**Screening crystals that contain hafnium for a wanted mean nearest-neighbour distance**

Among 12 crystals that contain hafnium, the goal is a mean nearest-neighbour distance of 2.2256 Å, within 0.0100 Å. Candidates are calculated individually with PBE using VASP. The table below lists the mean atomic mass of each candidate, which is known in advance.

| candidate | structure | mean atomic mass (u) |
|---|---|---|
| Hf2TiCrN4 | P2/m | 64 |
| Hf2Ga2InN5 | R-3m | 68 |
| LuHf | WC type | 177 |
| KLaHfTiO6 | F-43m | 50 |
| Hf5TaC4 | P3m1 | 112 |
| ZrHfTi2O8 | P2/m | 41 |
| Ba2Hf3PbO9 | P4/mmm | 77 |
| HfTi2Cr2N5 | R3m | 45 |
| HfVCo2Si2 | Pmc2_1 | 67 |
| Hf2Si6Ge3C5 | P3m1 | 50 |
| ZrHf3N4 | Imm2 | 85 |
| Ba2HfTaO6 | P4/mmm | 73 |

In crystals that contain hafnium, the mean atomic mass and mean nearest-neighbour distance have tended to move together in earlier results: a higher mean atomic mass mostly means a larger mean nearest-neighbour distance. That guides the search. The first candidate, ZrHf3N4, gives 2.2675 Å. Since the result is too high, I moved to a crystal with a lower mean atomic mass, namely Ba2Hf3PbO9 (77 u), which gives 2.2604 Å. This is too high. Going to a lower mean atomic mass leads to Ba2HfTaO6, at 73 u, which gives 2.2386 Å. Too high, so the next choice is Hf2Ga2InN5, whose mean atomic mass is lower at 68 u. The result is 2.2256 Å. So this is the one, and the search ends after four runs.